## The share of Ca replaced by Pb at which CaTe (rock salt) reaches a target Debye temperature

This section records a search for the share of Ca replaced by Pb that brings the Debye temperature of CaTe (rock salt) to 188 K, with a tolerance of 1 K. All runs use PBEsol in VASP 6.6.1. Calculations are available only at the following settings: 0, 25, 50, 75 and 100 %.

At 100 %, the first run yields 185 K.

With the first value too low at an end of the available range, all remaining settings lie on one side of it. Next comes 75 %, at which the result is 188 K. That is close enough to 188 K, and no further runs are made. In total two runs were needed.